# Finding the biaxial strain in the (100) plane that gives AlGaIn2As4 (Pmm2) a target mean nearest-neighbour distance

At which biaxial strain in the (100) plane does the mean nearest-neighbour distance of AlGaIn2As4 (Pmm2) reach 2.4994 Å, within 0.0020 Å? Calculations with PBEsol in VASP answer this. Calculations are available only at the following settings: -2.4, -1.6, -0.8 and 0 %.

Starting at 0 %, the run gives 2.5106 Å. So far the result is too high. It is known that stretching a crystal usually moves its atoms apart. The search therefore continues with -1.6 % and obtains 2.4902 Å. The last two runs, joined by a straight line, point to about -0.88 %. The run at -0.8 %, the nearest setting, gives 2.5004 Å. This lies within the tolerance of the target, so the search ends after three runs.